# Finding a wanted formation energy among crystals that contain potassium

Among 13 crystals that contain potassium, one is sought whose formation energy equals −0.9302 eV/atom within 0.0800 eV/atom. Each candidate is calculated in turn with MACE-MPA-0 in MACE 0.3.16.

The table below lists the volume per atom of each candidate, taken from earlier calculations.

| candidate | structure | volume per atom (Å³) |
|---|---|---|
| KCaNbPbO6 | F-43m | 14.3 |
| KNa2Nb3O9 | P3m1 | 13.3 |
| KNa2AuO2 | Pnnm | 18.9 |
| K2NaNb3O9 | P3m1 | 13.5 |
| KNa2AuO2 | I4mm | 18.8 |
| KTlI2 | P4/mmm | 40.3 |
| K2TeI6 | Fm-3m | 46.5 |
| KCaIBr2 | Pmma | 40.7 |
| KNbNCl | P-6m2 | 16.7 |
| KIO4 | F-43m | 24.0 |
| K2ZrB2O6 | R-3m | 13.7 |
| KHf2BiO6 | P4/mmm | 14.1 |
| K2NbSbO6 | P4/mmm | 13.2 |

Among crystals that contain potassium, a larger volume per atom has mostly gone with a higher formation energy in earlier results, and the search makes use of this.

1. Starting with K2NaNb3O9, the search obtains a formation energy of −2.5893 eV/atom.
2. The value falls short of the target. The next choice is KTlI2, which has a larger volume per atom of 40.3 Å³, and the calculation gives −1.1565 eV/atom.
3. From the last two results, a linear estimate puts the target at a volume per atom of about 44.5 Å³. The best match among the remaining candidates is K2TeI6, with 46.5 Å³. It gives −0.8983 eV/atom.

This crystal meets the target of −0.9302 eV/atom within the tolerance, and the search ends after three runs.